### Setting the pressure so that Ga4Bi2SbP (I-42m) has the required volume per atom

Task: determine the pressure for which the volume per atom of Ga4Bi2SbP (I-42m) equals 26.707 Å³ to within 0.050 Å³, using PET-MAD-S 1.6+D3(BJ) calculations in UPET. The available settings are 0, 0.5, 1, 1.5 and 2 GPa. Runs cannot be performed anywhere else.

The first run, at 0 GPa, gives 27.440 Å³. So far the result is too high, and pressure lowers the volume per atom. This points to 0.5 GPa, where we obtain 27.175 Å³. A straight line through the last two runs reaches the target at about 1.38 GPa. The nearest available setting is 1.5 GPa, which gives 26.688 Å³. That is close enough to the target, so we stop here.